# Finding the strain along [0001] under uniaxial stress that gives Mg6ZnS7 (R-3m) the wanted effective hole mass

The question is at which strain along [0001] under uniaxial stress the effective hole mass of Mg6ZnS7 (R-3m) reaches 0.84 mₑ, within 0.01 mₑ. We answer it with PBEsol calculations in SIESTA. We can only run the calculation at a fixed set of settings, namely -2, 0, +1 and +2 %.

Starting at 0 %, the result is 0.82 mₑ.

The result is too low. To find out which direction helps, we make a second run at -2 %, which comes out at 0.49 mₑ.

We moved away from the target, so the next run is on the other side, at +2 %, giving 0.88 mₑ.

Somewhere between 0 % and +2 % the target must be reached, so we try +1 % next and get 0.84 mₑ.

This result is within the tolerance, which ends the search.

To keep track, the table below lists every run so far in the order it was carried out.

\begin{tabular}{lr}
\hline
strain (\%) & hole mass (mₑ) \\
\hline
0 & 0.82 \\
-2 & 0.49 \\
2 & 0.88 \\
1 & 0.84 \\
\hline
\end{tabular}